## Dependence of the density of Ge (diamond) on share of Ge replaced by Si

We searched for the share of Ge replaced by Si at which the density of Ge (diamond) equals 5.310 g/cm³ to within 0.200 g/cm³. All runs used Tersoff as implemented in LAMMPS. Only the settings 0, 25, 50, 75 and 100 % can be computed.

The first run, at 50 %, gave 3.931 g/cm³.

The value was too low, but one run cannot show the direction. We therefore ran a second calculation at 100 % and obtained 2.328 g/cm³.

From the last two runs, a linear estimate puts the target at about 7 %. The run at the nearest setting, 0 %, yielded 5.330 g/cm³.

This meets the tolerance. In total, the search required three runs.